The question is at which thickness of a film with (110) faces the mean nearest-neighbour distance of CaB6 (Pm-3m) reaches 1.8448 Å, within 0.0005 Å. We answer it with PBEsol calculations in VASP. Runs exist for 5.8, 8.8, 11.7 and 14.6 Å. Those are the only settings we can pick from.

Starting at 14.6 Å, the result is 1.8479 Å. So the opening run was at the edge of the range, and it gave too high a value. There is no room to go further out, which means every remaining candidate is on one side. We take 11.7 Å next and get 1.8449 Å. That meets the target of 1.8448 Å within the tolerance. The search took two runs in total.